# Pressure and the lattice parameter c of RbPbI2Br (P4/mmm)

This section asks one question. What pressure gives RbPbI2Br (P4/mmm) a lattice parameter c of 5.72 Å, within 0.01 Å? Runs with SCAN in VASP 6.6.1 settle it. Only the settings 0, 1, 2 and 3 GPa are available for runs.

A first run at 0 GPa gives 5.87 Å. The current result is too high. Because pressure usually shortens the lattice parameters, the search turned to 1 GPa, which gave 5.79 Å. The last two runs define a straight line. It meets the target near 1.9 GPa. The nearest setting we can use is 2 GPa, which gives 5.72 Å. The value falls within the tolerance. The search took three runs in all.